## Tuning the band gap of V2O5 (single layer) by strain along a shortest lattice vector under uniaxial stress

This workflow looks for the strain along a shortest lattice vector under uniaxial stress that brings the band gap of V2O5 (single layer) to 1.99 eV, allowing a deviation of 0.01 eV, and answers the question with PBE calculations in Quantum ESPRESSO. No runs can be made between the listed settings, which are -1.2, 0, +1.2 and +2.4 %.

The initial run is made at 0 % and returns 2.10 eV. As the result is too high and the direction of change is not yet known, the workflow tries +1.2 % next and obtains 2.04 eV. From the last two points, a linear estimate places the target at roughly +2.2 %. The run at +2.4 %, the closest setting on offer, returns 1.99 eV. Since the result falls inside the tolerance, the search is complete after three runs.